This search looks for the biaxial strain in the (10-10) plane at which the volume per atom of ZnGeO3 (R-3) comes to 10.310 Å³, within 0.010 Å³. Each run uses PBE in CP2K 2026.2. Only the values -1, -0.5, 0, +0.5 and +1 % can be sampled in the calculations.

We start at +1 %. The result is 10.556 Å³. The value so far is too high. We know that stretching a crystal usually gives it more volume. The next run therefore used 0 %. It gave 10.429 Å³. A straight line through the last two runs reaches the target at about −0.94 %. The nearest available setting is −1 %, which gives 10.304 Å³. The result is within the tolerance, so the search stops. In total we made three runs.